The target is a mean nearest-neighbour distance of 2.5139 Å for Al2Cu (I4/mcm), with a tolerance of 0.0010 Å. The setting varied is strain along [001] under uniaxial stress. Each run is a PBEsol calculation in SIESTA. Only -1.2, 0, +1.2 and +2.4 % can be used as settings.

First run: 2.5036 Å at -1.2 %. So far the result is too low. Since stretching a crystal usually moves its atoms apart, the search moves to 0 %. The value there is 2.5136 Å. The search ends here, after two runs. The result is within the tolerance.